### Selecting one of the crystals that contain oxygen by its band gap

A band gap of 3.6 eV, within 0.1 eV, is sought among 11 crystals that contain oxygen. Candidates are calculated one after another with HSE06@PBE in GPAW. The calculations used structures relaxed beforehand with rev-vdW-DF2.

The mean atomic mass of each candidate is already known. It is listed below.

```
candidate    structure  mean atomic mass (u)
Sn2PbO3         P2_1/m                    82
Sn2OF2            C2/m                    58
CdSnO2          P4/nmm                    66
MgZn2SnO4           Cm                    42
AlGaO3             R3m                    29
ZnGe2Sn3O6        P4mm                    55
CdGeO2            Pnma                    54
MgSn5O6           P4mm                    59
LiH2NO3         P2_1/c                    10
PdSeO3          P2_1/m                    47
BaPb2C2O6F2       R-3m                    55
```

Earlier results for crystals that contain oxygen suggest a rule. A higher mean atomic mass mostly comes with a smaller band gap. Candidates were chosen with this in mind.

Sn2PbO3 is calculated first. Its band gap comes out as 1.2 eV. This lies below the target. A lower mean atomic mass is needed. PdSeO3 has 47 u and gives 2.5 eV. A straight line through the last two results puts the target at a mean atomic mass of about 17 u. Of the remaining candidates, LiH2NO3 comes nearest, with 10 u. It gives 4.7 eV. A straight line through the two latest results points to a mean atomic mass near 28 u. AlGaO3 has a mean atomic mass of 29 u, the closest among those left. The result is 3.6 eV. This crystal is the one sought. The search needed four runs in total.